Calculations with r2SCAN, run in GPAW, are used here to find the pressure that brings the change in volume per atom of K2Te (antifluorite) to -16.9 % within 0.5 %. Not every setting is open to calculation. Runs can be carried out at 1, 2, 3 and 4 GPa only.

At 1 GPa, the starting point, the result is -5.8 %. With the first run at a limit of the range and its value too high, the remaining candidates all lie on one side. Trying 3 GPa next gives -13.7 %.

By a linear estimate from the last two runs, the target lies near 3.8 GPa. The run at 4 GPa, the nearest setting available, gives -16.6 %. This lands close enough to the target of -16.9 %, and the search stops there.

Laid out in order, the runs described above look like this.

| pressure (GPa) | change in volume (%) |
|---|---|
| 1 | -5.8 |
| 3 | -13.7 |
| 4 | -16.6 |